Target maximum atomic spin moment among crystals that contain palladium

Which of 14 crystals that contain palladium has a maximum atomic spin moment of 2.52 μB, to within 0.05 μB? Calculations with PBE in FLEUR, one candidate at a time, answer this. From previous calculations, the density of states near the Fermi level of each candidate is as follows.

| candidate | structure | DOS within 0.2 eV of the Fermi level (states/eV per atom) |
|---|---|---|
| FePdIr6 | P4/mmm | 1.35 |
| FePd | WC type | 0.99 |
| Fe2Ni3Pd2Pt | Pmm2 | 0.81 |
| Mn2Ag3Pd3 | I4mm | 0.34 |
| Fe3Pd | Cu3Au type | 1.10 |
| Fe2Pd3 | I4/mmm | 0.97 |
| MnPdAs | P-62m | 0.44 |
| FeNiPdPt | Pmmm | 0.84 |
| Ni2Pd | P6_3/mmc | 2.01 |
| Fe3PdN | Pm-3m | 0.83 |
| Fe4PdPt3 | Cmmm | 0.66 |
| Fe2Ni2PdPt | P2/m | 0.86 |
| MnCoPd | I4mm | 1.13 |
| MnFePd6 | Fm-3m | 0.81 |

Previous results for crystals that contain palladium point to a trend: a higher density of states near the Fermi level mostly comes with a smaller maximum atomic spin moment. The search follows this trend. The search begins with Fe4PdPt3, giving 2.99 μB. The result is too high. Choosing a higher density of states near the Fermi level, we take Fe2Ni2PdPt, whose density of states near the Fermi level is 0.86 states/eV per atom, and get 2.92 μB. The linear estimate from the last two results is a density of states near the Fermi level of about 2.00 states/eV per atom. The closest remaining candidate is Ni2Pd, at 2.01 states/eV per atom, which gives 0.82 μB. The last two results, taken on a straight line, reach the target at a density of states near the Fermi level of approximately 1.08 states/eV per atom. The candidate closest to this value is Fe3Pd (1.10 states/eV per atom), for which the result is 2.76 μB. From a straight line through the last two results, the density of states near the Fermi level we want is about 1.21 states/eV per atom. The nearest remaining candidate is MnCoPd (1.13 states/eV per atom), giving 3.54 μB. The result for MnCoPd has moved away from the target, against the rule of thumb, so the density of states near the Fermi level is clearly not all that counts. The search continues. Since the value is too high, a crystal with a higher density of states near the Fermi level comes next. That is FePdIr6, at 1.35 states/eV per atom, and it yields 2.49 μB. That matches the target of 2.52 μB, and the search stops after six runs.